This memo reports a search for the biaxial strain in the (110) plane at which RbZnF3 (cubic perovskite) has a static permittivity of 8.54, to within 0.05. All runs use PBEsol in Quantum ESPRESSO. Only the following settings can be checked: -1, 0, +1 and +2 %.

The first run, at 0 %, gives 8.24.

A second point is needed to find the direction, as the value is too low. At +2 % it is 9.06.

On a linear estimate the target lies at about +0.7 %. Running at the nearest available setting, +1 %, yields 8.57.

This lies within tolerance of the target of 8.54, and the search ends after three runs.